The lattice parameter a of Ge5TeSe4 (C2/m) should reach 13.174 Å, within 0.007 Å. The pressure needed for this is found from r2SCAN calculations in GPAW. Calculations are available only at the following settings: 0, 0.5, 1, 1.5 and 2 GPa.

The run at 0 GPa comes first and gives 13.309 Å. Because pressure usually shortens the lattice parameters and the value so far is too high, 0.5 GPa is the setting to try next. It gives 13.273 Å. A straight line through the last two runs reaches the target at about 1.88 GPa. The nearest available setting, 2 GPa, gives 13.171 Å. The target of 13.174 Å is thus met within the tolerance, and the search stops here.